Which of 11 crystals of three elements has an effective electron mass of 0.12 mₑ, within 0.02 mₑ? I calculate the effective electron mass with r2SCAN+rVV10 in VASP, one candidate at a time. All structures come from an earlier relaxation with r2SCAN+D3(BJ). The band gap of each candidate is known from earlier calculations and is listed below.

| candidate | band gap (eV) |
|---|---|
| Al3Ga5Se8 (P3m1) | 1.33 |
| Be2BrCl3 (Cm) | 6.58 |
| Be4I5Br3 (P1) | 4.69 |
| SrCaBr4 (P4/nmm) | 3.58 |
| SiGeS4 (Pccm) | 2.49 |
| Hf2Se3S (Pm) | 0.83 |
| Pt3SnS8 (C2/m) | 1.17 |
| Bi6Te7Se2 (C2/m) | 0.73 |
| Si3GeS8 (I-42m) | 1.60 |
| Sn3Se5S (Cm) | 1.01 |
| Sn4TeS7 (P3m1) | 1.04 |

For crystals of three elements, a larger band gap has mostly gone with a larger effective electron mass in earlier results, and this guided my choice. Pt3SnS8 comes first, and its effective electron mass is 0.50 mₑ. The result is too high. I move to a smaller band gap and try Bi6Te7Se2 (0.73 eV), which gives 0.13 mₑ. This crystal meets the target of 0.12 mₑ, which ends the search.